The task is to find which of 13 crystals of the CsCl type comes to a maximum zone-centre phonon frequency without LO shift of 77 cm⁻¹, allowing 9 cm⁻¹. The candidates are calculated with AM05 in VASP 6.6.1, one at a time.

For each candidate, the mean nearest-neighbour distance has been calculated before, and the values are given in the table below.

```
candidate  mean nearest-neighbour distance (Å)
ZnCu                                     2.523
BeNi                                     2.238
AlCu                                     2.562
MnNi                                     2.483
TiFe                                     2.523
LiAg                                     2.698
CdCu                                     2.718
YCu                                      2.973
AlNi                                     2.479
CuAg                                     2.632
ZnAg                                     2.701
BaHg                                     3.563
YAu                                      3.076
```

Earlier results for crystals of the CsCl type show that those with a larger mean nearest-neighbour distance mostly have a lower value of the maximum zone-centre phonon frequency without LO shift. This was used to guide the choice of candidates. The first candidate is ZnCu, and its maximum zone-centre phonon frequency without LO shift comes out as 212 cm⁻¹. The result lies above the target, so YCu is tried next, as its mean nearest-neighbour distance is larger (2.973 Å). It gives 147 cm⁻¹. A linear estimate points to a mean nearest-neighbour distance of about 3.458 Å. Among the remaining crystals, BaHg is closest (3.563 Å). For it, 72 cm⁻¹ is found. This result is close enough to the target of 77 cm⁻¹, so the search ends with this crystal after three runs.